Among 13 crystals that contain zinc, one was sought whose volume per atom came to 19.3 Å³, to within 0.7 Å³. The candidates were calculated one by one with r2SCAN+D3(BJ)-ATM, using the unnamed code.

The values of the mean atomic mass, known in advance for each candidate, are collected below.

| candidate | mean atomic mass (u) |
|---|---|
| MgZnS2 (Pmc2_1) | 38.45 |
| BaZnF4 (Cmc2_1) | 46.45 |
| ZnSnAsP (R3m) | 72.50 |
| Zn2SiSnO6 (R3) | 37.35 |
| ZnCdTe2 (P-4m2) | 108.25 |
| ZnH10C10I4N2 (P2_1/c) | 27.08 |
| ZrZnN2 (P3m1) | 46.15 |
| ZnAg (CsCl type) | 86.62 |
| KLaZnH6 (P3m1) | 27.72 |
| ZnTe (zinc blende) | 96.49 |
| Sr2ZnCu2S2O2 (I4/mmm) | 51.54 |
| MgZnAl4O8 (F-43m) | 23.26 |
| Zn3Al3SbAs2Se3 (Cm) | 65.47 |

Previous results had indicated that, among crystals that contain zinc, a higher mean atomic mass usually meant a larger volume per atom, and candidates were chosen with this in view.

For BaZnF4, the first candidate, the volume per atom was 14.7 Å³. Too low a value led to Zn3Al3SbAs2Se3, whose mean atomic mass of 65.47 u was higher. The calculation gave 23.6 Å³. A straight line through the two most recent results met the target at a mean atomic mass of about 56.28 u. Since Sr2ZnCu2S2O2 came nearest with 51.54 u, it was taken next and gave 15.5 Å³. The search ended without a match. Taken together with the rule that had guided it, the results indicated that the desired crystal would have its mean atomic mass between 51.54 u and 65.47 u, yet none of the candidates still untried fell within that range. The nearest value obtained was that of Sr2ZnCu2S2O2, at 15.5 Å³.